### A target band gap among crystals of space group I-42d

This part of the data set looks for a crystal among 11 crystals of space group I-42d whose band gap is 1.8 eV, to within 0.1 eV. Candidates are calculated one after the other with LDA in CP2K. Earlier calculations give the formation energy of each candidate, and these values are listed in the following table.

```
candidate  formation energy (eV/atom)
InAgSe2                         -0.36
ZnGeP2                          -0.23
Si2GeN4                         -1.09
SnS2                            -0.38
Si2GeC                           0.12
Mg2TeSe                         -0.99
CdGeAs2                         -0.06
AlAgS2                          -0.88
MgSiAs2                         -0.29
In2SbAs                         -0.15
InCuSe2                         -0.42
```

The choice of candidates followed a trend seen in earlier results for crystals of space group I-42d, where a higher formation energy mostly comes with a smaller band gap.

The search starts with MgSiAs2, whose band gap comes out at 1.4 eV. The value falls short, so SnS2 is calculated next, as its formation energy of -0.38 eV/atom is lower. This gives 1.6 eV. A linear estimate from the last two results suggests a formation energy of about -0.47 eV/atom. Among the crystals not yet calculated, InCuSe2 is the closest, at -0.42 eV/atom, and its result is 0.0 eV. With InCuSe2, the result moved the wrong way despite the rule of thumb, so other factors besides the formation energy play a part. The search is continued. Since the value lies below the target, the search moves to a lower formation energy and takes Mg2TeSe (-0.99 eV/atom), which yields 2.1 eV. A straight line through the last two results puts the target at a formation energy of about -0.91 eV/atom. Of the candidates left, AlAgS2 comes closest, with -0.88 eV/atom, and gives 1.8 eV. This crystal is the one that was looked for, and the search stopped here.